We determine, with MACE-MPA-0+D3(BJ) calculations in MACE, the share of I replaced by Br that brings the formation energy of CdHg3I8 (Pmm2) to -0.80 eV/atom within 0.01 eV/atom. The available settings are limited to 0, 37.5, 62.5, 75 and 100 %.

The search begins at 0 %, with a result of -0.67 eV/atom.

With the extreme setting already giving too high a value, only settings in one direction are left to test. Next is 37.5 %, with a result of -0.72 eV/atom.

A straight line through the two latest runs meets the target at roughly 98 %. The next run is therefore at 100 %, the nearest available setting, giving -0.80 eV/atom.

This meets the target of -0.80 eV/atom within the tolerance, and no further runs are needed.